### Finding the biaxial strain in the (0001) plane that gives Sc3In2N5 (R-3m) the wanted strain normal to the plane

Using PBEsol in VASP 6.6.1, we look for the biaxial strain in the (0001) plane at which the strain normal to the plane of Sc3In2N5 (R-3m) equals 0.62 % to within 0.10 %. Keep in mind that calculations are available only at -2.4, -1.2, +1.2 and +2.4 %, so the answer has to be one of these settings.

A first run at +2.4 % gives -1.31 %. So far the result is too low. Recall that a crystal that is stretched in a plane usually gets thinner across it. Following that, we try -1.2 % next and obtain 0.66 %.

This meets the target of 0.62 % within the tolerance, so no further runs are needed. An interpolation between the calculated points puts the exact value of 0.62 % at roughly -1.13 %.